Using GPAW 26.7.0 with PBEsol, we search for the share of Se replaced by S that gives SnSe (rock salt) a lattice parameter a of 5.88 Å, accepting any result within 0.01 Å of this value. The setup permits computations at 0, 25, 50, 75 and 100 %, and no further settings are included in the series.

We begin at 0 %, where the calculation yields 5.93 Å. With the first run placed at the outermost setting and its result above the target, every remaining candidate lies on one side. The next step is 25 %, and it gives 5.88 Å. The result therefore agrees with the target of 5.88 Å within the tolerance, and no further runs are needed.